## Locating a crystal with a set lattice parameter a among crystals of the Cu3Au type

Among 16 crystals of the Cu3Au type, a lattice parameter a of 4.243 Å, within 0.070 Å, is sought. Each candidate is calculated in turn with PBE in VASP. The mean atomic mass of each candidate is already known:

| candidate | mean atomic mass (u) |
|---|---|
| CdH3 | 28.86 |
| AlC3 | 15.75 |
| HgH3 | 50.90 |
| Mn3Ag | 68.17 |
| MoAs3 | 80.18 |
| V3I | 69.93 |
| Fe3I | 73.61 |
| RbIr3 | 165.53 |
| BeSe3 | 61.48 |
| BaOs3 | 177.00 |
| TaMo3 | 117.20 |
| Sr3Mo | 89.70 |
| Mo3Bi | 124.21 |
| ZnH3 | 17.10 |
| Ni3I | 75.74 |
| Na3Li | 18.98 |

Within crystals of the Cu3Au type, earlier results show mean atomic mass and lattice parameter a mostly rising together, a higher mean atomic mass with a larger lattice parameter a. This guides the search. The search starts with TaMo3, which gives 4.067 Å. The value falls short of the target, so the next candidate has a higher mean atomic mass. Mo3Bi, at 124.21 u, gives 4.142 Å. The result lies below the target, so RbIr3 is tried next, as its mean atomic mass is higher (165.53 u). It gives 4.161 Å. The value lies below the target, so BaOs3 is chosen for its higher mean atomic mass, 177.00 u. It yields 4.228 Å. That is close enough to the target, and this crystal is the one looked for.